For GaInP2 (P-4m2), we look for the biaxial strain in the (001) plane that brings the minimum direct gap to 0.85 eV, allowing a tolerance of 0.01 eV. Each run is a PBEsol calculation in VASP. The settings open to us are limited to 0, +0.8, +1.6 and +2.4 %, so only these can be considered.

We start with 0 % and obtain 0.91 eV. Too high at the first, end-of-range setting. That leaves settings on one side only. The next, +1.6 %, gives 0.84 eV. That lies close enough to the target of 0.85 eV, and the search is complete after two runs.